At which strain along [0001] under uniaxial stress does the transverse strain of ScAlGaInO6 (R3) reach -0.38 %, within 0.07 %? We answer this with MACE-MPA-0 calculations in MACE. For this question, the workflow performs runs at -3, -1.5, +1.5 and +3 % and at no intermediate setting.

We start at +3 % and obtain -0.70 %. Because a crystal that is stretched in one direction usually shrinks across it, a result that is too low points to +1.5 % as the next setting. That run gives -0.36 %. This value falls within the tolerance, and the search concludes.